Finding a crystal with a specified volume per atom among crystals that contain hafnium

Among 11 crystals that contain hafnium, one with a volume per atom of 15.8 Å³ (within 0.3 Å³) is sought. Candidates are calculated one after the other with PBE in CP2K 2026.2.

The following table lists the mean atomic mass of the candidates, which is known beforehand.

```
candidate             mean atomic mass (u)
HfWN2 (P-6m2)                        97.59
HfIrSi2 (Pmma)                      106.72
ScHfN2 (P4/nmm)                      62.87
ZrHfSiGe (Pmmm)                      92.61
SrHfO3 (P4/mbm)                      62.82
HfSi2GeO8 (I-4m2)                    36.27
BaSc2HfO6 (R32)                      50.17
Zr3HfO8 (P2)                         48.35
YHf2Nb (Pmm2)                       134.70
HfTa2NbCo6Ge2 (P3m1)                 94.35
Ba2SrHf3O9 (P4/mmm)                  69.45
```

For crystals that contain hafnium, earlier results show that a higher mean atomic mass mostly goes with a larger volume per atom. This was used to guide the choice.

The search begins with HfWN2. Its volume per atom comes out as 11.0 Å³. This is too low, so a crystal with a higher mean atomic mass is taken next: YHf2Nb, with a mean atomic mass of 134.70 u. It gives 23.4 Å³. A straight line through the last two results puts the target at a mean atomic mass of about 111.96 u. Of the remaining candidates, HfIrSi2 comes nearest (106.72 u), and it gives 15.9 Å³. This crystal is thus the one that was sought, found after three runs.